# A target shear modulus among crystals of space group Cm that contain phosphorus

Calculations with PET-MAD-S 1.6+D3(BJ) in UPET are made, candidate by candidate, to find which of 10 crystals of space group Cm that contain phosphorus reaches a shear modulus of 32.95 GPa within 1.00 GPa.

Earlier calculations give the mean nearest-neighbour distance of every candidate, as listed in the following table.

\begin{tabular}{lr}
\hline
candidate & mean nearest-neighbour distance (Å) \\
\hline
Al2Ga2InP5 & 2.3677 \\
GaB5PN5 & 1.5173 \\
Al4SbAs2P & 2.4333 \\
Ga4SbAs2P & 2.4185 \\
Ga3In3Sb2P4 & 2.4481 \\
In4SbAs2P & 2.6068 \\
GaIn4Sb4P & 2.6415 \\
Al4In3As2P5 & 2.4184 \\
Ca2Mg4Bi3P & 2.8245 \\
InB5PN5 & 1.5433 \\
\hline
\end{tabular}

For crystals of space group Cm that contain phosphorus, earlier results indicate that the shear modulus is mostly lower where the mean nearest-neighbour distance is larger. Candidates are chosen accordingly.

The shear modulus of In4SbAs2P, taken first, comes out as 24.35 GPa. With the result too low, Al2Ga2InP5 is calculated next, as its mean nearest-neighbour distance of 2.3677 Å is smaller. The value obtained is 44.72 GPa. A straight-line estimate through the last two results gives a mean nearest-neighbour distance of about 2.5059 Å. The nearest remaining candidate, Ga3In3Sb2P4 at 2.4481 Å, yields 33.14 GPa. This is the crystal that was looked for. The search is concluded after three runs.